# WMoSe2S2 (Pm): finding the biaxial strain in the (001) plane that gives a chosen maximum zone-centre phonon frequency without LO shift

At what biaxial strain in the (001) plane does the maximum zone-centre phonon frequency without LO shift of WMoSe2S2 (Pm) reach 434.93 cm⁻¹, within 0.80 cm⁻¹? Calculations with PBE+D3(BJ) in VASP 6.6.1 answer this question. Only the settings -4.5, -3, -1.5 and 0 % can be computed.

At -4.5 %, the calculation yields 445.54 cm⁻¹. With the first run at the edge of the range and its value too high, one side of the range is closed. The next run is at -3 %. Its value is 440.44 cm⁻¹. The last two runs define a straight line. It meets the target at roughly -1.4 %, so the next run is at -1.5 %. The value is 434.90 cm⁻¹. With this result the target is met within the tolerance. In total the search took three runs.